I want to know at which pressure the mean nearest-neighbour distance of Mn3Co2Ni7 (Pmmm) comes to 2.474 Å, within 0.002 Å. To find out, I run MEAM calculations in LAMMPS. The settings at which I am able to carry out runs are 0, 4, 8 and 12 GPa.

The first run, at 0 GPa, gives 2.510 Å. My result is too high at this point. Since pressure usually brings the atoms closer together, the next setting should be 4 GPa. It gives 2.492 Å.

A linear estimate based on the last two runs gives about 8.0 GPa. Since 8 GPa is the nearest setting available, I run it and find 2.475 Å. That is close enough to the target of 2.474 Å, and I stop after three runs.